This section searches 11 crystals that contain hafnium for a bulk modulus of 164.6 GPa within 6.0 GPa. Each candidate is calculated in turn with PET-OMat-S in UPET 0.3.1.

The table below collects the formation energy of every candidate from earlier calculations.

```
candidate	structure	formation energy (eV/atom)
Zr2Hf2CN3	P-6m2	-1.22
Hf3MoN2	Cc	-1.10
Zr2Hf2NbN5	R-3m	-1.66
ZrHf4N5	I4/mmm	-1.81
HfMn3Fe3Si5Ge	P1	-0.45
Hf3TaSiGe	Ama2	-0.62
HfTaNb2N4	P2/m	-1.16
HfNi3Si3Ge	Pm	-0.39
HfTa2C3	P-3m1	-0.80
Zr5Hf2N7	C2/m	-1.82
Hf6Ga2Mo	P-62m	-0.22
```

For crystals that contain hafnium, earlier results link a higher formation energy to a mostly lower bulk modulus, and the search relies on this link.

The first candidate is Hf6Ga2Mo, and its bulk modulus comes out as 111.1 GPa.

The result is too low. A lower formation energy points to HfTa2C3, with -0.80 eV/atom, and the calculation gives 281.1 GPa.

From a linear estimate through the last two results, the target lies at a formation energy of about -0.40 eV/atom. The closest remaining crystal, HfNi3Si3Ge (-0.39 eV/atom), gives 140.0 GPa.

Drawing a straight line through the two latest results, we expect the target at a formation energy of about -0.46 eV/atom. We take HfMn3Fe3Si5Ge, at -0.45 eV/atom the closest left, and obtain 161.4 GPa.

This crystal meets the target of 164.6 GPa, and the search stops.